Which of 12 crystals that contain barium has a transverse speed of sound of 1.8 km/s, within 0.1 km/s? To answer this, we calculated the transverse speed of sound of the candidates one at a time, with PET-MAD-S 1.6 in UPET. The table below gives the mean atomic mass of each candidate, which was known before the search began.

| candidate | structure | mean atomic mass (u) |
|---|---|---|
| BaI2 | fluorite | 130.38 |
| BaBi2 | P6/mmm | 185.10 |
| BaAlPb | P-6m2 | 123.84 |
| BaSO4 | Cmcm | 38.90 |
| BaSrGe6 | Fm-3m | 82.59 |
| BaSrBi | Imm2 | 144.64 |
| Ba2SeS3 | P1 | 74.97 |
| Ba2VSbN4 | P4mm | 62.92 |
| Ba3HfSn2O9 | P-3m1 | 64.79 |
| BaScGeF | P4/nmm | 68.48 |
| BaSrGa8 | C2/m | 78.27 |
| BaSr3Si8 | R32 | 52.07 |

Since earlier work on crystals that contain barium found that a higher mean atomic mass usually accompanies a lower transverse speed of sound, the candidates were chosen with this in mind.

A first calculation, for BaBi2, yielded a transverse speed of sound of 1.1 km/s. Since the value lay below the target, the next candidate was BaSrBi, which has a lower mean atomic mass of 144.64 u, and its calculation returned 1.8 km/s. The search therefore stopped with this crystal as the one being looked for.